The search covers 11 crystals that contain boron for a minimum optical phonon frequency of 348 cm⁻¹ ± 10 cm⁻¹. Each candidate is calculated separately with PBE in GPAW 26.7.0.

For each candidate, the volume per atom is available from earlier calculations. The values are as follows.

<table>
<tr><th>candidate</th><th>volume per atom (Å³)</th></tr>
<tr><td>HfB2 (P6/mmm)</td><td>10.0</td></tr>
<tr><td>TiB2 (P6/mmm)</td><td>8.6</td></tr>
<tr><td>ZrAlB4 (Pmmm)</td><td>9.4</td></tr>
<tr><td>AlBBiAs (P3m1)</td><td>22.5</td></tr>
<tr><td>ZrB2 (P6/mmm)</td><td>10.2</td></tr>
<tr><td>AlBP2 (P-4m2)</td><td>16.1</td></tr>
<tr><td>LuB2 (P6/mmm)</td><td>11.2</td></tr>
<tr><td>YB2 (P6/mmm)</td><td>12.0</td></tr>
<tr><td>AlBSbAs (Pmm2)</td><td>21.1</td></tr>
<tr><td>BP (wurtzite)</td><td>11.8</td></tr>
<tr><td>Al3BAs4 (P-4m2)</td><td>21.0</td></tr>
</table>

The choice is guided by earlier results for crystals that contain boron: where the volume per atom is larger, the minimum optical phonon frequency is mostly lower.

The first candidate is Al3BAs4, with a minimum optical phonon frequency of 77 cm⁻¹.

YB2 follows, chosen for its smaller volume per atom of 12.0 Å³. Result: 347 cm⁻¹.

The target is met within the tolerance, and this crystal ends the search.